At which strain along [001] under uniaxial stress does the minimum direct gap of NbAlO4 (Cmmm) come to 1.79 eV? The answer is found by calculations with r2SCAN in VASP. A deviation of up to 0.01 eV is accepted. Calculations are restricted to the settings 0, +1, +2 and +3 %.

The first run is at 0 %. It gives 1.63 eV.

An extreme setting was used first. Its result is too low. This leaves the settings on one side only. The workflow selects +1 % from them and obtains 1.69 eV.

A straight line through the last two runs reaches the target at about +2.7 %. The nearest available setting is +3 %. The run at +3 % gives 1.79 eV.

The result matches the target of 1.79 eV within the tolerance. No further runs are needed.